### Biaxial strain in the (0001) plane that gives CaZn2P2 (P-3m1) the wanted volume per atom

This run series determines the biaxial strain in the (0001) plane at which the volume per atom of CaZn2P2 (P-3m1) reaches 19.3 Å³, within 0.1 Å³. Each run is a PET-MAD-S 1.6 calculation in UPET. Calculations are restricted to the settings -2, -1, 0, +1 and +2 %.

The search starts at -1 %. The result is 18.8 Å³.

The current value is too low. It is known that stretching a crystal usually gives it more volume. The search therefore moves to +1 %, which gives 19.3 Å³.

The result is close enough to the target. The search finishes after two runs.